We seek, among 11 crystals that contain lanthanum, one whose refractive index is 1.976 within 0.030, calculating the refractive index of one candidate at a time with PBEsol in Quantum ESPRESSO 7.5. Values of band gap from earlier calculations are as follows.

| candidate | structure | band gap (eV) |
|---|---|---|
| KLaTiO4 | P4/nmm | 2.44 |
| LaCuSO | P4/nmm | 1.56 |
| KLaBrN | R3m | 2.04 |
| Cs2NaLaCl6 | Fm-3m | 5.08 |
| NaLaZr2O6 | Imm2 | 3.78 |
| La2O3 | P6/mmm | 1.39 |
| Rb2LaAgCl6 | Fm-3m | 3.29 |
| LaYCl6 | P-6 | 3.98 |
| LaSO | Cmce | 1.35 |
| LaCN2Cl | P2_1/m | 3.34 |
| Ba2LaTaO6 | Pmm2 | 2.94 |

Earlier results for crystals that contain lanthanum show that those with a larger band gap mostly have a lower refractive index. This guides the choice among the candidates.

1. Run 1, KLaBrN: 2.218.
2. The result exceeds the target. Next: Ba2LaTaO6, whose band gap is larger (2.94 eV). Result: 2.051.
3. The last two results, joined by a straight line, place the target near a band gap of 3.34 eV. LaCN2Cl, with 3.34 eV, comes nearest and gives 2.209.
4. Against the rule of thumb, LaCN2Cl moved the result away from the target. Band gap alone does not decide, and the search goes on. Since the last result is too high, the next candidate has a larger band gap: LaYCl6, at 3.98 eV, giving 1.992.

The result matches the target 1.976, so this is the crystal looked for. The search stops after four runs.